The goal is a density of 5.269 g/cm³ for Ga3In2As5 (C2), with a tolerance of 0.004 g/cm³. We vary the strain along [100] under uniaxial stress and calculate each case with SevenNet-l3i5 in SevenNet. The choice is restricted. Runs are possible at -3.6, -2.4, -1.2 and 0 %, and not at values in between.

The search begins at −1.2 %, and this run gives 5.212 g/cm³. Here the result is too low. Since stretching a crystal usually lowers its density, we can tell where to look rather than guess. The next run uses −2.4 %, and it yields 5.239 g/cm³. Drawing a straight line through the last two results, we expect the target near −3.7 %. We run at −3.6 %, the closest setting available, and obtain 5.268 g/cm³. The result lies within the tolerance, so no further runs are needed.